The aim was to find which of 11 crystals that contain rubidium has a band gap of 3.35 eV, within 0.10 eV. Candidates were calculated one after another using HSE06+D3(BJ) in VASP. The crystal structures had been relaxed beforehand with a different method, PBEsol. The candidates and their known mean atomic mass are listed below.

```
candidate	mean atomic mass (u)
RbNaS (P4/nmm)	47
Rb2AgSbI6 (P4/mmm)	116
Rb2CuSbCl6 (P-3m1)	57
RbCuO (I4/mmm)	55
Cs3Rb5O4 (R3m)	74
RbAgBr2 (P-3m1)	88
RbCl (rock salt)	60
Rb2AuSbI6 (P4/mmm)	125
RbAu (CsCl type)	141
RbAgS (P4/nmm)	75
RbAgI2 (P-3m1)	112
```

Among crystals that contain rubidium, a higher mean atomic mass mostly goes with a smaller band gap, according to earlier results. We use this to guide the search. The first candidate was Rb2AgSbI6, with a band gap of 0.00 eV. Since the value was below the target, we chose a crystal with a lower mean atomic mass. The choice was Rb2CuSbCl6, at 57 u, which gave 3.48 eV. From the last two results, a linear estimate puts the target at a mean atomic mass of roughly 59 u. Among those left, RbCl is nearest with 60 u. It yielded 6.38 eV. The result for RbCl moved away from the target, against the rule of thumb. So the mean atomic mass is not all that counts. Since the value was above the target, we chose a crystal with a higher mean atomic mass. The choice was RbAgI2, at 112 u, which gave 3.38 eV. It is therefore the crystal that was looked for. The search required four runs.